The question here is which thickness of a film with (0001) faces brings the mean nearest-neighbour distance of AlGaO3 (R-3) to 1.859 Å, within 0.003 Å. I ran MACE-MPA-0+D3(BJ) in MACE to find it. The available runs cover 4.5, 8.9, 13.4 and 17.9 Å and nothing in between.

Starting at 4.5 Å, I obtain 1.817 Å. My first run used a setting at one end of the available range, and the value came out too low. That left only the settings on one side. I ran 8.9 Å next, and it gave 1.861 Å. That is within the tolerance, so I ended the search here after two runs.